Out of 14 crystals that contain tantalum, I looked for one with a mean nearest-neighbour distance of 2.60 Å, within 0.03 Å. Each candidate was calculated in turn using PBEsol in Quantum ESPRESSO 7.5.

The following table lists the known mean atomic mass of each candidate.

| candidate | structure | mean atomic mass (u) |
|---|---|---|
| TaVS4 | Cmmm | 60 |
| TaMo | I4_1/amd | 138 |
| TaW7 | Pm-3 | 183 |
| Ta2NbP3 | P-62m | 91 |
| TaGe2 | P6_222 | 109 |
| TaSbO4F2 | I-42m | 51 |
| TaIrO4 | P2_1/c | 73 |
| ScTaMn4 | P-6m2 | 74 |
| NaLiTaNbO6 | R3 | 40 |
| HfTa2V2C5 | Immm | 70 |
| Li2TaNbO6 | Pmm2 | 38 |
| Ta2NbC3 | P-3m1 | 82 |
| TaWCN | R3m | 98 |
| Ti2TaNbSi8 | Amm2 | 50 |

In earlier results for crystals that contain tantalum, the mean atomic mass and the mean nearest-neighbour distance mostly rise together, with a higher mean atomic mass going with a larger mean nearest-neighbour distance, and this guided the choice.

I began with Ti2TaNbSi8, which gives 2.50 Å. Since the result is too low, I moved to TaVS4, whose mean atomic mass is higher at 60 u, and this gives 2.34 Å. TaVS4 gives a result further from the target, which goes against the rule of thumb and shows that the mean atomic mass is not all that counts. The search continues below. Since the result is too low, I moved to TaWCN, whose mean atomic mass is higher at 98 u, and this gives 2.13 Å. Contrary to the rule of thumb, TaWCN is further from the target, so other factors besides the mean atomic mass must play a part. The search continues. Since the result is too low, I moved to TaW7, whose mean atomic mass is higher at 183 u, and this gives 2.60 Å. This lies close enough to the target of 2.60 Å, so the search ended with this crystal after four runs.